### Tuning the mean nearest-neighbour distance of Mo2TeS3 (single layer): a search over share of S replaced by Se

This entry records a search for the share of S replaced by Se that brings the mean nearest-neighbour distance of Mo2TeS3 (single layer) to 2.5453 Å, with a tolerance of 0.0050 Å. Each run uses PBEsol in Quantum ESPRESSO. Calculations are available only at 0, 16.7, 66.7, 83.3 and 100 %.

A first run at 0 % yields 2.4368 Å. A value below the target from the first run, taken at an end of the range, leaves only one direction open. Next in that direction is 66.7 %, with a result of 2.4891 Å. Continuing in the same direction, the next run at 100 % gives 2.5438 Å. This lies within the tolerance, so the search ends here.